Biaxial strain in its plane as a route to a target maximum zone-centre phonon frequency without LO shift in GeSb2Te3Se (single layer)

To find the biaxial strain in its plane that brings the maximum zone-centre phonon frequency without LO shift of GeSb2Te3Se (single layer) to 165.5 cm⁻¹ within 1.0 cm⁻¹, runs with PET-OMAD-S in UPET are made at several settings. Runs could be performed at 0, +1, +2 and +4 % and at no other settings.

Starting at 0 %, the value obtained is 184.6 cm⁻¹. With the first run placed at the extreme end of the range and its result too high, the search could only move in one direction. +2 % was therefore tried next, giving 172.0 cm⁻¹. Drawing a straight line through the last two results puts the target near +3.0 %, so the next run is at +4 %, the closest setting available. It gives 165.4 cm⁻¹. Since this is within the tolerance of the target value, the search was complete after three runs.

In the table that follows, the runs discussed above are given in chronological order.

| strain (%) | max. phonon at Γ, no LO shift (cm⁻¹) |
|---|---|
| 0 | 184.6 |
| 2 | 172.0 |
| 4 | 165.4 |